The aim is to find the pressure at which the band gap of H4SeC7 (Pbca) reaches 2.547 eV within 0.020 eV. Each run uses r2SCAN+D3(BJ) in the unnamed code. Only the settings 0, 1, 2 and 4 GPa are available for calculation.

The search starts at 0 GPa, which gives 2.713 eV. At the starting setting, which lies at one end of the range, the value came out too high. All remaining candidates lie on one side of this setting. Of these, 2 GPa was run next. Its result is 2.422 eV.

Drawing a straight line through the last two runs gives about 1.1 GPa. At 1 GPa, the nearest available setting, the result is 2.547 eV. This is within the tolerance. The search is complete.